# Pressure required for a target volume per atom of Bi (R-3m)

Calculations with PBE in VASP 6.6.1 determine the pressure at which the volume per atom of Bi (R-3m) comes to 34.8 Å³, within 0.2 Å³. The choice of setting is restricted to 0, 1.5, 3, 4.5 and 6 GPa.

The first run, at 0 GPa, gives 36.8 Å³.
The value so far is too high. Since pressure lowers the volume per atom, the next setting is 1.5 GPa, which gives 35.2 Å³.
Moving further in the same direction, a run at 4.5 GPa gives 33.0 Å³.
The target lies between the results at 1.5 GPa and 4.5 GPa, so the next run is at 3 GPa, between them. It gives 34.0 Å³.
No setting meets the tolerance. The target 34.8 Å³ lies between the results for 1.5 GPa and 3 GPa, but neither is close enough. The nearest is 1.5 GPa, with 35.2 Å³. Linear interpolation reaches the target at about 2.0 GPa.